I want the biaxial strain in the (0001) plane at which Sc4GeTe7 (P-3m1) has a band gap of 0.33 eV, to within 0.01 eV. The runs are rev-vdW-DF2 calculations in Quantum ESPRESSO. My calculations are restricted to -1.6, -0.8, 0, +0.8 and +1.6 %, so the answer has to come from those runs.

Starting point: 0 %, giving 0.39 eV. Too high. With a single run I cannot tell the direction, so I make a second run at +1.6 %, which gives 0.47 eV.

That went the wrong way, so I try -1.6 %, on the other side. It gives 0.29 eV. From a straight line through the last two runs the target should lie at about -0.89 %. At -0.8 %, the closest I can use, I get 0.35 eV. No setting reaches 0.33 eV within the tolerance. The neighbouring settings -1.6 % and -0.8 % give results on either side of it, but neither is close enough. The closest is -0.8 %, at 0.35 eV. A straight line between the two results reaches 0.33 eV at about -1.07 %.